Search among crystals that contain mercury for a given band gap

One candidate at a time, r2SCAN+rVV10 calculations in VASP are used to find which of 10 crystals that contain mercury reaches a band gap of 2.0 eV, to within 0.1 eV.

Earlier calculations give the formation energy of all candidates. They are collected in the following table.

```
candidate             formation energy (eV/atom)
HgGeSe (P3m1)                              -0.08
Ga2HgSe4 (I-4)                             -0.59
MgHgS2 (R3m)                               -0.80
HgTe (rock salt)                           -0.06
Hg2Sn (antifluorite)                        0.12
HgTe (NiAs type)                            0.00
BeHgS2 (P3m1)                              -0.61
HgGeS (P3m1)                               -0.16
Ga2HgTe4 (I-4)                             -0.34
Ga2HgS4 (I-4)                              -0.72
```

For crystals that contain mercury, a higher formation energy has mostly been found together with a smaller band gap in earlier results. The next candidate was selected on this basis. HgGeS is calculated first: 0.8 eV. Too low. Next is Ga2HgS4, whose formation energy is lower (-0.72 eV/atom). Result: 2.1 eV. This matches the target within the tolerance, and the search ends with this crystal.